We want the density of GaPb3 (P6_3/mmc) to come to 9.478 g/cm³, within 0.020 g/cm³, by changing the biaxial strain in the (0001) plane. Calculations with PBE in VASP show when it does. The choice is limited to 0, +1, +2 and +3 %, the only settings at which runs can be made.

We start at 0 % and get 9.792 g/cm³. The current value is too high. Since stretching a crystal usually lowers its density, we choose +2 %, and the result is 9.556 g/cm³. A straight line through the last two runs reaches the target at about +2.7 %. The nearest available setting is +3 %, which gives 9.480 g/cm³. This is within the tolerance, so the search stops here.